The task is to find the biaxial strain in the (010) plane at which WMo3S8 (Imm2) has a density of 5.845 g/cm³, within 0.020 g/cm³. I use PET-OMat-S+D3(BJ) calculations in UPET 0.3.1 for it. The available runs cover -2, -1, 0, +1 and +2 %, with nothing in between.

The first run, at 0 %, gives 5.749 g/cm³.

At this point the result is too low, and stretching a crystal usually lowers its density. That points to -1 %, and the run there gives 5.843 g/cm³.

It falls within the tolerance, which ends the search after two runs.